Reaching a set band gap in SiO2 (P6_222) by varying the biaxial strain in the (10-10) plane

I looked for the biaxial strain in the (10-10) plane at which the band gap of SiO2 (P6_222) hits 7.470 eV (tolerance 0.009 eV), using HSE06@PBE in GPAW 26.7.0. All structures had been relaxed with r2SCAN before these runs. Runs are only available at -1, 0, +1 and +2 %.

A first run at 0 % gives 7.531 eV. That is too high, and one run doesn't tell which way to go, so I tried +1 %: 7.467 eV. This is within the tolerance, and the search is done.